The task is to find, among 14 point defects in crystals that contain gallium, a crystal whose change in volume per atom is −1.27 % to within 0.10 %. I run PBE+D3(BJ) calculations in VASP for one candidate after another. The following table lists the distance to the site's neighbours for every candidate, as known from earlier calculations.

```
candidate    crystal structure                                                                defect  mean distance to neighbours (Å)
GaInTeSe                 P-6m2                                                                25% Si                             2.56
Ga4Te3Se                  P3m1                                                              6.25% Cd                             2.72
GaTe                  P6_3/mmc                                            Zn-doped, cell of 32 atoms                             2.58
GaInSeS                    R3m                                             I-doped, cell of 28 atoms                             2.83
GaIn3Te4                  P3m1                                                              16.7% Cd                             2.81
Ga3InTe2Se2               P3m1                                                                25% As                             2.46
GaIn3TeSe3                P3m1                                                              16.7% Ge                             2.69
GaAgSO                    Pmm2                                                              12.5% Cl                             2.67
Ga2TeSe                    R3m    Bi-doped, −1% biaxial strain in the (0001) plane, cell of 28 atoms                             2.69
GaCuI4                    C2/m                                                              16.7% Si                             2.87
GaIn3Se3S                 P3m1  Sn-doped, −1.6% biaxial strain in the (0001) plane, cell of 32 atoms                             2.73
GaIn7Se8                    Pm                                                               12.5% P                             2.50
GaInS2                   P-3m1                   12.5% Zn, +0.75% biaxial strain in the (0001) plane                             2.43
Ga3InTeSe3                P3m1                                            Br-doped, cell of 32 atoms                             2.81
```

For point defects in crystals that contain gallium, earlier results suggest that the change in volume per atom is mostly larger where the distance to the site's neighbours is larger. I let this guide the search.

I start with Ga3InTe2Se2 with 25% As, whose change in volume per atom comes out as −1.91 %. The value falls short of the target, so I move to GaInTeSe with 25% Si, whose distance to the site's neighbours of 2.56 Å is larger. The calculation gives −0.37 %. If I draw a straight line through the last two results, the target falls at a distance to the site's neighbours of about 2.50 Å. The closest remaining candidate is GaIn7Se8 with 12.5% P, at 2.50 Å, and it yields −1.25 %. This crystal meets the requirement, so no further candidates need to be checked.